Target density for Ir (fcc) and the share of Ir replaced by Ag that yields it

The density of Ir (fcc) depends on the share of Ir replaced by Ag. Which share of Ir replaced by Ag gives 10.34 g/cm³, within 0.60 g/cm³? PET-OMat-S calculations in UPET 0.3.1 are used to find out. Runs are available only at 0, 25, 50, 75 and 100 %.

First run: 75 %, giving 12.80 g/cm³. Too high. A second run at 100 % shows which way to go. It gives 10.03 g/cm³. This meets the target of 10.34 g/cm³. No further runs. An interpolation between the runs puts exactly 10.34 g/cm³ at about 97.2 %.